We want to find the biaxial strain in the (10-10) plane at which Ge (P6_3/mmc) has a volume per atom of 22.1 Å³, give or take 0.1 Å³. To get there we run PET-MAD-S 1.6 calculations in UPET. The list of possible settings is short: -3, -1.5, 0, +1.5 and +3 %. Nothing outside that list can be run.

At 0 %, our first calculation comes out at 23.0 Å³. Here the physics tells us where to go: stretching a crystal usually gives it more volume. Our value is too high, so we step to −1.5 % and get 22.6 Å³.

The linear estimate from the last two runs is about −3.4 %. We take −3 %, the nearest setting we have, which gives 22.1 Å³. That falls within the tolerance, so we are done.